**Finding the biaxial strain in its plane that gives GaSe (single layer) a target band gap**

The study seeks the biaxial strain in its plane at which GaSe (single layer) has a band gap of 1.94 eV, within 0.03 eV. We run r2SCAN in GPAW to find it. Runs are available at 0, +0.75, +1.5 and +2.25 % and at no other setting.

We start at 0 % and obtain 2.50 eV. The opening run at the edge of the range returns a value above the target. That leaves settings on one side only, and +0.75 % comes next, with a result of 2.32 eV.

The last two runs define a straight line that hits the target at about +2.33 %. We calculate at the nearest available setting, +2.25 %, which gives 1.96 eV. The result lies within the tolerance, which ends the search after three runs.

The table that follows summarizes the runs above, ordered as we make them.

| strain (%) | band gap (eV) |
|---|---|
| 0 | 2.50 |
| 0.75 | 2.32 |
| 2.25 | 1.96 |